Finding the biaxial strain in the (0001) plane that gives Hf3Nb2C5 (R-3m) a chosen mean nearest-neighbour distance

The goal is a mean nearest-neighbour distance of 2.2875 Å for Hf3Nb2C5 (R-3m), with a tolerance of 0.0010 Å. We vary the biaxial strain in the (0001) plane and calculate each case with MACE-MPA-0 in MACE. Only a fixed set of settings can be run: 0, +0.8, +1.6 and +2.4 %.

We start at +2.4 %. The result is 2.3142 Å. Here the result is too high. Since stretching a crystal usually moves its atoms apart, we can tell where to look rather than guess. The next run uses +1.6 %, and it yields 2.3048 Å. Drawing a straight line through the last two results, we expect the target near +0.13 %. We run at 0 %, the closest setting available, and obtain 2.2869 Å. We are now within the tolerance, and the search is complete.